The question taken up next concerns MoS2 (P6_3/mmc): which biaxial strain in the (0001) plane gives it a volume per atom of 18.3 Å³, to within 0.1 Å³? It is settled by calculations with PBE+D3(BJ) in GPAW 26.7.0. Calculations are available at 0, +1.2, +2.4 and +3.6 % and at no other settings.

At 0 %, the starting point, the result is 17.3 Å³. With the current result too low, the next step follows from the fact that stretching a crystal usually gives it more volume. That step is +1.2 %, and its value is 17.6 Å³. A straight line through the last two runs reaches the target at about +4.0 %. The nearest available setting is +3.6 %, which gives 18.3 Å³. With this result inside the tolerance, the search stops here, having taken three runs.